Selecting a crystal by degree of spin polarisation near the Fermi level from a set of crystals that contain vanadium

Using LDA+U calculations in GPAW, one crystal at a time, we look among 8 crystals that contain vanadium for a degree of spin polarisation near the Fermi level of 70.49 %, within 1.00 %. The calculations were done on structures relaxed beforehand with a separate method, PBEsol. The mean atomic mass is already known for every candidate and is listed in the table below.

| candidate | structure | mean atomic mass (u) |
|---|---|---|
| VSe2 | rutile | 70 |
| V2TeO2 | I4_1md | 52 |
| VPbO3 | cubic perovskite | 61 |
| VMnB2O6 | R-3 | 22 |
| VTeF2 | P4/mmm | 54 |
| VPbSe3 | cubic perovskite | 99 |
| TiVO4 | I-4m2 | 27 |
| VO2 | rutile | 28 |

For crystals that contain vanadium, earlier results indicate that mean atomic mass and degree of spin polarisation near the Fermi level mostly run against each other. A higher mean atomic mass tends to mean a smaller value of degree of spin polarisation near the Fermi level, and we let this steer the search.

The search opens with VO2, whose degree of spin polarisation near the Fermi level is 100.00 %. We are above the target and therefore move to a higher mean atomic mass. For V2TeO2, at 52 u, we find 70.93 %. This crystal is therefore the one we were looking for.